The aim is to find the biaxial strain in the (0001) plane at which the minimum direct gap of SrMg2N2 (P-3m1) reaches 1.72 eV, within 0.01 eV. Calculations with PBEsol in Quantum ESPRESSO are used. Runs can be made at -0.8, 0, +0.8 and +1.6 % and at no other settings.

At +0.8 %, the first run yields 1.78 eV. Too high, and the direction is not yet known. A probe at −0.8 % gives 1.90 eV. By linear estimate from the last two runs, the target lies at about +1.60 %. The run at +1.6 %, the nearest setting available, gives 1.72 eV. The result is within tolerance, which ends the search after three runs.